The question is which of 11 crystals of space group Cm reaches a bulk modulus of 35 GPa, give or take 8 GPa. Each candidate gets its own MACE-MPA-0 calculation in MACE.

From earlier calculations we already know the mean nearest-neighbour distance for every candidate. The table lists them.

```
candidate      mean nearest-neighbour distance (Å)
Zn3CdO4                                     2.0240
TaNbN                                       2.1567
TaNb2AlCo8                                  2.4814
CaMgMn3O8                                   1.9512
Ni4SiGe3                                    2.4039
Zn4Cd2Te2SeS3                               2.4835
MnCd5Te4Se2                                 2.7109
Zr5Se3S                                     2.7383
Al3InCd2O8                                  1.9656
Mg2ZnCdTe4                                  2.7663
MnCo2Ni4PtB8                                1.9467
```

Earlier results for crystals of space group Cm show that those with a larger mean nearest-neighbour distance mostly have a lower bulk modulus. We can use that to guide the choice.

1. First up is MnCo2Ni4PtB8: 242 GPa.
2. The value being too high, the search turns to Mg2ZnCdTe4, which has a larger mean nearest-neighbour distance (2.7663 Å). Its calculated value is 36 GPa.

That matches the target of 35 GPa within the tolerance, so this crystal is the one we wanted.